Screening crystals of three elements for a target maximum zone-centre phonon frequency without LO shift

The question is which of 14 crystals of three elements has a maximum zone-centre phonon frequency without LO shift of 201.6 cm⁻¹, to within 20.0 cm⁻¹. Candidates are calculated one after the other with MACE-MPA-0 in MACE. The candidates and their known mean atomic masses are listed below.

| candidate | structure | mean atomic mass (u) |
|---|---|---|
| LiCuH2 | R-3m | 18.1 |
| CdGeN2 | P3m1 | 53.3 |
| Co3AgW2 | R-3m | 108.7 |
| HfTa3O8 | Cmmm | 70.8 |
| Ni2GeP | P-6m2 | 55.2 |
| CeYO3 | P3m1 | 55.4 |
| ZrVSe4 | Pc | 76.3 |
| NaCdSb | Pnma | 85.7 |
| NbCr3N4 | P4/mmm | 38.1 |
| Ta4Al11Pt | C222 | 76.0 |
| HfCo2Pt2 | I4/mmm | 137.3 |
| Re2SO9 | Cmmm | 45.7 |
| VW3Si8 | Cmmm | 68.9 |
| LaMgSi | I4_1md | 63.8 |

Earlier results for crystals of three elements show that the mean atomic mass and the maximum zone-centre phonon frequency without LO shift mostly move in opposite directions. This trend guides the choice of candidates.

1. The first candidate is LiCuH2. Its maximum zone-centre phonon frequency without LO shift comes out as 1843.6 cm⁻¹.
2. The target lies below this value. The next crystal should have a higher mean atomic mass, and HfCo2Pt2, at 137.3 u, is chosen. Its result is 182.3 cm⁻¹.

This crystal meets the target of 201.6 cm⁻¹ within the tolerance. Two runs were needed in total.